At which pressure does the band gap of H2C3S2 (P2_1/c) come to 1.088 eV, within 0.030 eV? We answer this with r2SCAN+D3(BJ) calculations in the unnamed plane-wave code. Calculations can be run at 0, 1.5, 3, 4.5 and 6 GPa and at no other settings.

The first run, at 0 GPa, gives 1.416 eV. Result of the first run: too high, at the end of the range of settings. The search therefore continues on the one remaining side, with 1.5 GPa, which gives 1.227 eV.

A straight line through the last two results meets the target at about 2.6 GPa, so we run at the nearest available setting, 3 GPa, and get 1.090 eV. That lies within tolerance of the target of 1.088 eV. The search ends after three runs.